We search 12 crystals of space group I-4m2 for one with a minimum optical phonon frequency of 111.39 cm⁻¹ within 3.00 cm⁻¹, calculating the minimum optical phonon frequency with PBE in VASP for one candidate at a time. The table below lists the bulk modulus of each candidate from earlier calculations.

| candidate | bulk modulus (GPa) |
|---|---|
| Cd2HgSe2S | 46.8 |
| GaIn2As3 | 51.7 |
| In5Sb3As2 | 40.7 |
| Zn5Te3Se2 | 47.9 |
| In2TlP3 | 54.5 |
| Al2Ga3Sb2As3 | 55.2 |
| MgCd2Te3 | 34.9 |
| Zn4BeSe5 | 60.8 |
| Al2TlP3 | 69.7 |
| AlGa2As3 | 62.9 |
| B3PN2 | 263.3 |
| Ga2TlP3 | 64.8 |

Among crystals of space group I-4m2, a higher bulk modulus mostly goes with a higher minimum optical phonon frequency in earlier results. We use this trend to choose the next candidate.

For MgCd2Te3, the first candidate, we obtain a minimum optical phonon frequency of 37.69 cm⁻¹. Being below the target, this points to a crystal with a higher bulk modulus, and Al2TlP3, at 69.7 GPa, yields 63.68 cm⁻¹. Since the result is too low, the next candidate has a higher bulk modulus. For B3PN2 (263.3 GPa), we obtain 354.34 cm⁻¹. Search terminated without result. From the results so far and the search rule, the sought crystal should have a bulk modulus between 69.7 GPa and 263.3 GPa. None of the untried candidates falls in this interval. Closest value obtained: 63.68 cm⁻¹, for Al2TlP3.